Target: a band gap of 2.2 eV, within 0.2 eV. Candidates: 13 crystals that contain scandium. I calculate them one by one with PBEsol, in the unnamed plane-wave code. Earlier calculations give the volume per atom of each candidate:

```
candidate    structure  volume per atom (Å³)
ScAg         CsCl type                  19.4
ScGa7N8             Cm                  11.7
ScBi         rock salt                  26.2
ScOF            P2_1/c                  11.3
CuScO2        P6_3/mmc                  12.5
Sc3Al5N8            Cm                  11.7
ScCu         CsCl type                  16.5
ScAu         CsCl type                  18.9
ScIr3       Cu3Au type                  14.8
Sc3Al             P4mm                  20.9
ScAl2N3         Cmc2_1                  11.5
Sc2Si2O7          C2/m                  11.4
ScBi       zinc blende                  36.6
```

For crystals that contain scandium, I know from earlier results that the band gap is mostly smaller when the volume per atom is larger. I pick candidates accordingly. First candidate: ScAg. Result: 0.0 eV. That is below the target. Next is ScOF, with a smaller volume per atom of 11.3 Å³. Result: 4.6 eV. Linear estimate: the target lies near a volume per atom of 15.5 Å³. The closest remaining candidate is ScIr3 (14.8 Å³), which gives 0.0 eV. A linear estimate gives a volume per atom of about 13.1 Å³. Among the remaining candidates, CuScO2 is closest with 12.5 Å³. It gives 2.3 eV. That matches 2.2 eV, so the search ends here.